At which pressure does the volume per atom of InSb (P4/mmm) come to 27.81 Å³, within 0.04 Å³? This is answered by PET-MAD-S 1.6 calculations carried out in UPET. The settings available for runs are limited to 0, 0.5, 1 and 1.5 GPa.

The first run, at 0.5 GPa, gives 28.32 Å³.

It is known that pressure lowers the volume per atom. With the current value too high, 1.5 GPa was therefore chosen next, and 27.79 Å³ was obtained.

The target of 27.81 Å³ is thus met within the tolerance, and the search is concluded after two runs.